The band gap of SrCaTiSnO6 (I-4) depends on the biaxial strain in the (100) plane, and PBE runs in GPAW are used to find where it reaches 2.980 eV, within 0.005 eV. Calculations can be performed at -1.5, -1, -0.5 and 0 % only.

Starting at 0 %, the run returns 2.916 eV.

Only settings on one side of the first run remain, since that run sat at the end of the range and fell below the target. Running -0.5 % gives 2.950 eV.

From the last two runs, a linear estimate places the target at about -0.94 %. At -1 %, the nearest setting available, the result is 2.983 eV.

That lies within the tolerance, which ends the search.